Mercury-doped crystals screened by change in volume per atom

Here 12 mercury-doped crystals are searched for a change in volume per atom of 3.014 %, within 0.100 %. MACE-MPA-0 runs in MACE 0.3.16 take them one after another.

Candidates and their distance to the site's neighbours, from earlier calculations:

| candidate | crystal structure | defect | mean distance to neighbours (Å) |
|---|---|---|---|
| TaNbAl6 | C2/m | Hg-doped, cell of 24 atoms | 2.8468 |
| Al6SbAs5 | P3m1 | Hg-doped, cell of 48 atoms | 2.6593 |
| ZnAg2SiS4 | Pc | Hg-doped, cell of 32 atoms | 2.5795 |
| Al3GaO6 | R3 | Hg-doped, cell of 40 atoms | 2.2578 |
| Li3AlH6 | R-3 | Hg-doped, cell of 40 atoms | 2.0155 |
| Al2Os | I4/mmm | Hg-doped, −1.6% biaxial strain in the (001) plane, cell of 48 atoms | 2.8407 |
| GaCuSe2 | I-42d | Hg-doped, cell of 32 atoms | 2.6755 |
| ScIn3O6 | R3 | Hg-doped, cell of 40 atoms | 2.3992 |
| Al2GaP2N | P3m1 | Hg-doped, cell of 24 atoms | 2.4682 |
| AlGa5As6 | Pm | Hg-doped, cell of 24 atoms | 2.6149 |
| ZnMoO4 | P2/c | Hg-doped, cell of 24 atoms | 2.3251 |
| GaAlAs2 | I-4m2 | Hg-doped, cell of 32 atoms | 2.6311 |

In earlier results on mercury-doped crystals, distances to the site's neighbours and changes in volume per atom mostly move in opposite directions: a larger distance to the site's neighbours, a smaller change in volume per atom. That guides the choice.

A first run on Hg-doped ZnAg2SiS4 returns a change in volume per atom of 1.892 %.

Too low. A crystal with a smaller distance to the site's neighbours comes next: Hg-doped ScIn3O6, at 2.3992 Å. It gives 1.413 %.

Distance to the site's neighbours pointed one way, but the result for Hg-doped ScIn3O6 went the other. The rule of thumb has limits. To bring the value up, the next candidate has a smaller distance to the site's neighbours: Hg-doped Li3AlH6 (2.0155 Å). It returns 5.008 %.

A straight line through the last two results puts the target at a distance to the site's neighbours of about 2.2283 Å. Closest among those left is Hg-doped Al3GaO6 (2.2578 Å), which gives 3.023 %.

With this result, the crystal sought is identified.